For MnCo3 (R-3m), we seek the biaxial strain in the (0001) plane that yields a mean nearest-neighbour distance of 2.3959 Å to within 0.0010 Å, by means of PBEsol calculations in VASP 6.6.1. The settings considered here are limited to -1.5, -1, -0.5 and 0 %.

At 0 %, the first run returns 2.4156 Å. The result to date is too high. It is established that stretching a crystal usually moves its atoms apart, so the search continues with -0.5 %, for which a value of 2.4058 Å is obtained. From a linear estimate through the last two points, the target should lie at roughly -1.01 %. At -1 %, the closest available setting, we obtain 2.3960 Å. This value meets the target within the tolerance, and no further calculations are required.